The lattice parameter b of TiTaO4 (Cmmm) depends on the pressure. The aim is a value of 6.6829 Å, within 0.0040 Å. The runs use PBEsol in SIESTA 5.4.2. Calculations are available only at 0, 2.5, 5, 7.5 and 10 GPa.

The first run is at 0 GPa. It gives 6.7336 Å. A result that is too high calls for a change of setting. The change is chosen because pressure usually shortens the lattice parameters. 5 GPa is taken next. It yields 6.6849 Å. This is within the tolerance. The search ends here.